Target minimum direct gap of Si4SnC5 (R3m): search over biaxial strain in the (11-20) plane

Sought: the biaxial strain in the (11-20) plane at which Si4SnC5 (R3m) has a minimum direct gap of 1.9 eV, within 0.1 eV. Calculated with PBEsol in ABINIT. No settings other than 0, +1.2, +2.4 and +3.6 % are available for runs.

The search starts at 0 %, with a result of 2.4 eV. Because the first run, at the end of the range, already came out too high, the search moves to the remaining side and continues with +2.4 %: 2.1 eV. A straight line through the last two runs reaches the target at about +4.0 %. The nearest available setting, +3.6 %, gives 1.8 eV. That is close enough to the target, so the search stops here.